We look for a crystal among 9 crystals of two elements whose transverse speed of sound is 3.21 km/s, to within 0.05 km/s. Each candidate is calculated separately with PBEsol, using the unnamed code. The table below lists the mean atomic mass of each candidate, which is already known.

```
candidate    structure  mean atomic mass (u)
TaW7              Cmmm                 183.5
CoGe2           I4/mmm                  68.1
Ta7Ir             Pm-3                 182.4
Ti3N            P6_322                  39.4
V7Cu             Im-3m                  52.5
GaBi       zinc blende                 139.4
LaSb         rock salt                 130.3
Nb2F              Fmmm                  68.3
HfNi2      cubic Laves                  98.6
```

The choice is guided by earlier results for crystals of two elements. In those, crystals with a higher mean atomic mass mostly show a lower transverse speed of sound.

We start with CoGe2 and obtain a transverse speed of sound of 1.94 km/s.

We are below the target and go to a lower mean atomic mass: the calculation for Ti3N, with a mean atomic mass of 39.4 u, yields 3.96 km/s.

A straight line through the last two results puts the target at a mean atomic mass of about 50.1 u. Of the remaining candidates, V7Cu (52.5 u) comes nearest. It gives 2.85 km/s.

At this point the protocol stops. The rule we followed, together with the results collected so far, places the mean atomic mass of the wanted crystal between 39.4 u and 52.5 u. No candidate that remains untried has a mean atomic mass in that interval. The nearest value we obtained was 2.85 km/s, for V7Cu.